## Which biaxial strain in the (001) plane gives ZnO (rock salt) the mean nearest-neighbour distance I wanted

Here the goal is a mean nearest-neighbour distance of 2.0925 Å for ZnO (rock salt), to within 0.0050 Å, by adjusting the biaxial strain in the (001) plane. I did the calculations with PBE in Quantum ESPRESSO. For this I'm restricted to runs at 0, +1.5, +3 and +4.5 %.

First I tried 0 %. That gives 2.1650 Å. With the first run placed at one end of the range of settings and its result too high, all remaining candidates lie on a single side. Among them, +1.5 % comes next, and it gives 2.1258 Å. A linear estimate from the last two runs gives roughly +2.8 %, so the next run was at +3 %, the closest I can do, with 2.0907 Å. That is within the tolerance, so I stopped there.